# Which share of Mo replaced by Ta brings the lattice parameter a of WMo3N4 (P-6m2) to a set value

We look for the share of Mo replaced by Ta that brings the lattice parameter a of WMo3N4 (P-6m2) to 5.7211 Å, allowing a deviation of 0.0060 Å. The runs are rMS-RPBEl calculations carried out in VASP 6.6.1. Calculations are available only at 0, 33.3, 66.7 and 100 %, so the answer has to be chosen from among these settings.

The search opens with a run at 66.7 %, which gives 5.8053 Å. That lies above the target. To learn which way to move, we add a run at 0 %, which gives 5.7220 Å. Since this lies within the tolerance of the target value, we stop here, having made two runs in total.